**Cs2Tl2I3Cl3 (R3m): choice of biaxial strain in the (0001) plane for a target band gap**

For Cs2Tl2I3Cl3 (R3m), the biaxial strain in the (0001) plane is varied until the band gap comes within 0.009 eV of 1.034 eV. All runs use HSE06@PBE in GPAW 26.7.0. The geometries used here come from an earlier relaxation with PBEsol. Runs are available only at -1, -0.5, 0, +0.5 and +1 %.

The first calculation is done at -1 %. It gives 0.987 eV. The search began at the end of the range. That first value was too low. So the remaining settings all lie on one side. Next comes 0 %, which gives 1.071 eV. The next setting comes from a straight line through the last two runs, which gives about -0.44 %. The nearest available choice is -0.5 %. The run there gives 1.029 eV. The result meets the target within the tolerance. No further runs are needed.